## Finding a target density among crystals of space group Cm

We search 14 crystals of space group Cm for a density of 3.063 g/cm³ within 0.400 g/cm³, running MACE-MPA-0 in MACE on one candidate after another. The following table gives the mean atomic mass of every candidate.

```
candidate   mean atomic mass (u)
Co5Pd3Si8                     52
Al5InAs5P                     55
Hf2TaN3                       97
Fe4NiPd3B8                    43
HfTi3O8                       38
Al4GaAs2P3                    42
B6PN5                         14
GaB5Sb3As3                    59
GaInSbAs                      95
Hf3Ta5C5                     115
GeSnPb3                      163
TaNbP2                        84
ZrHfN2O                       63
MnZnCd2Te4                   107
```

The choice draws on earlier results for crystals of space group Cm: where the mean atomic mass is higher, the density is mostly higher as well. Starting with GeSnPb3, we obtain 7.293 g/cm³. To bring the value down, we pick a crystal with a lower mean atomic mass, Hf3Ta5C5 at 115 u. It gives 13.936 g/cm³. The result for Hf3Ta5C5 moves away from the target, against the rule of thumb, so mean atomic mass is not the only factor. The search continues. To bring the value down, we pick a crystal with a lower mean atomic mass, B6PN5 at 14 u. It gives 3.307 g/cm³. That result matches the target within the tolerance, and this crystal is the one the search looks for.